Screening single layers for a chosen ionisation energy

Which of these 10 single layers has an ionisation energy of 5.647 eV? We accept anything within 0.080 eV and check candidates one by one with PBEsol calculations in Quantum ESPRESSO 7.5. Before any of this, the structures had already been relaxed with PBE+D3(BJ). We start from what earlier calculations tell us about the band gap of each candidate:

| candidate | band gap (eV) |
|---|---|
| TiS3 | 0.219 |
| PtSe2 | 1.316 |
| MoSe2 | 1.566 |
| ZrSnS4 | 0.192 |
| WSe2 | 1.634 |
| SI2O6 | 2.101 |
| HfNCl | 2.376 |
| PtSnSe4 | 0.765 |
| ZrNCl | 1.881 |
| TaVO5 | 1.898 |

To choose the next candidate, we lean on earlier results for single layers, which show that those with a larger band gap mostly have a higher ionisation energy.

Starting with SI2O6, the ionisation energy is 7.413 eV. The result exceeds the target, so a smaller band gap is needed. PtSnSe4 has 0.765 eV and gives 5.449 eV. With the value below the target, PtSe2 is tried next for its larger band gap of 1.316 eV. The result is 5.680 eV. This is the crystal we were looking for, so the search ends here.